## Finding a crystal with a wanted band gap among crystals that contain magnesium

Using PBEsol in VASP 6.6.1, we will calculate the band gap of 11 crystals that contain magnesium one by one until we find one at 3.725 eV, allowing a deviation of 0.300 eV.

Before we start, let's look at the mean nearest-neighbour distance of each candidate, as found in earlier calculations.

\begin{tabular}{lrr}
\hline
candidate & structure & mean nearest-neighbour distance (Å) \\
\hline
MgZn2O3 & I-4m2 & 1.972 \\
MgAgSb & half-Heusler & 2.802 \\
MgPbS2 & P4/mmm & 2.810 \\
Mg4AsNCl2 & I-4m2 & 2.354 \\
K2MgF4 & I4/mmm & 2.168 \\
Mg2CrSO8 & Amm2 & 1.638 \\
Mg2GeH2O5 & Imm2 & 1.523 \\
MgHgTe2 & R3m & 2.798 \\
MgZnTe2 & P6\_3mc & 2.671 \\
MgF2 & fluorite & 2.132 \\
Mg2ZnCdTe2O2 & Pm & 2.196 \\
\hline
\end{tabular}

For crystals that contain magnesium, earlier results show a common pattern: when the mean nearest-neighbour distance is larger, the band gap is mostly smaller. Let's use that to pick candidates.

1. To start, we calculate MgZnTe2 and obtain 1.274 eV.
2. That falls short, so the next candidate is Mg2ZnCdTe2O2, with a smaller mean nearest-neighbour distance of 2.196 Å. Its result is 0.000 eV.
3. The result for Mg2ZnCdTe2O2 moved away from the target, against the rule of thumb. So mean nearest-neighbour distance is not all that counts, and the search continues. Because the result is too low, we choose Mg2GeH2O5, whose mean nearest-neighbour distance of 1.523 Å is smaller. Its result is 3.677 eV.

That value is close enough to the target of 3.725 eV, and this crystal is the one the search was after. It took three runs.